This search looks for the biaxial strain in the (001) plane at which the volume per atom of NbW2MoTe3S5 (Pm) comes to 20.78 Å³, within 0.06 Å³, using r2SCAN+D3(BJ) in VASP 6.6.1. For this question, the workflow performs runs at -3, -2, -1 and 0 % and at no intermediate setting.

The search begins at 0 %, with a result of 20.97 Å³. The value so far is too high. Since stretching a crystal usually gives it more volume, the search moves to -2 %, which gives 20.38 Å³. A straight line through the last two runs reaches the target at about -0.6 %. The nearest available setting is -1 %, which gives 20.67 Å³. The search ends without a match. -1 % and 0 % are adjacent settings whose results enclose the target of 20.78 Å³, but neither lies within the tolerance. The best result comes from -1 %, which gives 20.67 Å³. Interpolating linearly, the target corresponds to about -0.6 %.